We seek the biaxial strain in the (001) plane at which PbTiO3 (P4mm) has a static permittivity of 127, to within 4. The answer comes from PBEsol calculations run in VASP 6.6.1. No settings other than -1.6, -0.8, 0 and +0.8 % can be run.

A first run at 0 % gives 78. Since the value is too low and one run gives no trend, a further run follows at -0.8 %. It gives 54. The last step went the wrong way. The next run is therefore at +0.8 %, on the other side. It gives 125. This result is within the tolerance. No further run is needed.

All runs discussed so far are collected in the following table, in the order of their execution.

| strain (%) | static relative permittivity |
|---|---|
| 0 | 78 |
| -0.8 | 54 |
| 0.8 | 125 |